Finding the uniaxial strain along x at which Zr (hcp) reaches a target volume per atom

At which uniaxial strain along x does the volume per atom of Zr (hcp) come to 22.21 Å³, within 0.10 Å³? Calculations with r2SCAN, run in the unnamed plane-wave code, are used to settle this. The available settings are -5.23, -0.83, -0.25, 0 and +5.71 %, and runs at any other setting are not possible.

At 0 %, the starting point, the result is 23.51 Å³.

It is known that stretching a crystal usually gives it more volume. With the value so far too high, the workflow continues on the side this indicates and calculates -0.83 %, which yields 23.31 Å³.

From the last two points, a linear estimate places the target at roughly -5.39 %. The run at -5.23 %, the closest setting on offer, returns 22.28 Å³.

The value is close enough to the target, and the workflow ends the search at this point.